The question was which of 12 crystals that contain selenium had a formation energy of -0.2707 eV/atom, within 0.0500 eV/atom. We calculated the formation energy one candidate at a time, with MACE-MPA-0+D3(BJ) in MACE. The mean atomic mass was already known for every candidate. It is listed below.

```
candidate      structure  mean atomic mass (u)
Tl8TeSe4S3          P3m1                   136
HfSn3Se3S5            Pm                    78
Sc2Te2Se             R3m                    85
RbNaSeO4           P-3m1                    36
In4Te2SeS             Cm                   103
K8SeO3             Pm-3m                    37
Na2Al2SeS3            C2                    34
Cu2HgSiSe4           I-4                    84
Bi2Sb6Te6Se5S         Pm                   117
In2TeSe            P-6m2                   109
CuBiSeO           P4/nmm                    92
In3TlCdAs4Se         R3m                   104
```

Among crystals that contain selenium, a higher mean atomic mass had mostly gone with a higher formation energy in earlier results. We used this to choose.

First came Sc2Te2Se. Its formation energy was -1.3345 eV/atom. The value fell short, so we moved to a higher mean atomic mass. Tl8TeSe4S3, at 136 u, gave -0.1298 eV/atom. Above the target. A crystal with a lower mean atomic mass was needed. We took In2TeSe (109 u), which gave -0.3756 eV/atom. The linear estimate gave a mean atomic mass of about 121 u. Bi2Sb6Te6Se5S, at 117 u, was the nearest candidate left. Its result was -0.2541 eV/atom. That was within the tolerance, so this crystal was the one sought. No more crystals were tried.